# Tuning ZrHf2Ti3N6 (Cm) to a target strain normal to the plane by way of the biaxial strain in the (001) plane

Goal: find the biaxial strain in the (001) plane at which the strain normal to the plane of ZrHf2Ti3N6 (Cm) reaches -1.408 %, within 0.100 %. Calculations with PBEsol in VASP 6.6.1 answer this. Calculations are available at -2, -1, +1 and +2 % and at no other settings.

A first calculation at +1 % yields -0.680 %.

Current result too high, and a crystal that is stretched in a plane usually gets thinner across it, so the search moves to +2 %. Result: -1.343 %.

Close enough to -1.408 %, and the search stops here.